## Finding the pressure that gives AlFeBi2O6 (P4/mmm) a chosen mean nearest-neighbour distance

In this part I wanted to find out at which pressure the mean nearest-neighbour distance of AlFeBi2O6 (P4/mmm) reaches 2.031 Å, within 0.003 Å. To answer this I ran calculations with PBE in VASP 6.6.1. The settings available to me were 0, 3, 6 and 12 GPa, and no others.

I began with a run at 0 GPa, which gave 2.058 Å. Because pressure usually brings the atoms closer together, and my value was too high, I tried 6 GPa next and obtained 2.038 Å. That step was in the right direction, though not large enough, so I kept going to 12 GPa. There I got 2.021 Å. Neither 6 GPa nor 12 GPa gives a result within the tolerance of the target, although the target of 2.031 Å lies between their results and the two settings are neighbours. The best I could get was 2.038 Å with 6 GPa. A straight line between the two results reaches the target at roughly 8.5 GPa.

I have collected every run in the following table, keeping the order in which they were done.

```
pressure (GPa)	mean nearest-neighbour distance (Å)
0	2.058
6	2.038
12	2.021
```